The task is to find the biaxial strain in the (100) plane that gives TiNbSi4 (F222) a mean nearest-neighbour distance of 2.576 Å, to within 0.001 Å. The mean nearest-neighbour distance is calculated with MACE-MPA-0 in MACE. The settings open to calculation are 0, +0.5, +1 and +1.5 %.

A first calculation at +1 % gives 2.585 Å. The current value is too high. Since stretching a crystal usually moves its atoms apart, the setting should move accordingly. The next run uses +0.5 %. Its value is 2.576 Å. The result falls within the tolerance around the target. The search is complete after two runs.